### Adjustment of biaxial strain in the (001) plane toward a set volume per atom for CuAg2Sn (Pmm2)

The volume per atom of CuAg2Sn (Pmm2) was to be brought to 16.966 Å³, within 0.020 Å³, by choosing the biaxial strain in the (001) plane. Each run used PBEsol in VASP. Runs were possible only at -1.6, -0.8, 0, +0.8 and +1.6 %.

A first calculation at 0 % returned 16.817 Å³.

The last value came out too low. As stretching a crystal usually gives it more volume, the appropriate side was clear, and +0.8 % produced 16.915 Å³.

Since the last step had not gone far enough, the search continued to +1.6 %, which gave 17.028 Å³.

Between +0.8 % and +1.6 %, adjacent among the available settings, the result passed through 16.966 Å³. Neither run was within the tolerance, however. The best was +0.8 % (16.915 Å³). Linear interpolation placed the target at roughly +1.16 %.